### Finding the pressure that gives Zn4SeS3 (P-43m) the wanted band gap

This entry searches for the pressure at which the band gap of Zn4SeS3 (P-43m) is 2.169 eV, allowing 0.020 eV. PBEsol calculations in VASP supply the values. The calculations can be set up at 0, 5, 10 and 15 GPa, and at no other settings.

The first run, at 0 GPa, gives 1.789 eV. The starting point was the extreme setting, and the value it produced was too low. Because no setting lies further out, the remaining candidates are all on one side. Running 5 GPa gives 2.005 eV. From the last two runs, a linear estimate gives 8.8 GPa. The closest setting available is 10 GPa, and it gives 2.139 eV. That moved toward the target without reaching it. Going further, to 15 GPa, gives 2.180 eV. That is close enough to the target of 2.169 eV, and the search stops after four runs. An interpolation between runs gives about 13.66 GPa for exactly 2.169 eV.